Which of 10 crystals of space group I4/mcm that contain boron has a density of states near the Fermi level of 1.06 states/eV per atom, within 0.02 states/eV per atom? The density of states near the Fermi level was calculated for one candidate at a time with PBEsol in VASP 6.6.1. For each candidate, the volume per atom has already been calculated. These values are collected below.

| candidate | volume per atom (Å³) |
|---|---|
| W2B | 12.159 |
| Nb2B | 13.417 |
| Pd2B | 11.510 |
| Mn2B | 8.503 |
| Co2B | 8.357 |
| Cr2B | 9.117 |
| Mo2B | 11.963 |
| Fe2B | 8.621 |
| Ta2B | 13.385 |
| Ni2B | 8.489 |

Among crystals of space group I4/mcm that contain boron, a larger volume per atom has in earlier results mostly gone together with a lower density of states near the Fermi level, and the search makes use of this. The search begins with Ni2B, which gives 0.60 states/eV per atom. To raise the result, a candidate with a smaller volume per atom is needed. Co2B, at 8.357 Å³, gives 1.06 states/eV per atom. The result falls within the tolerance, so this crystal is the one that was looked for, and the search ends after two runs.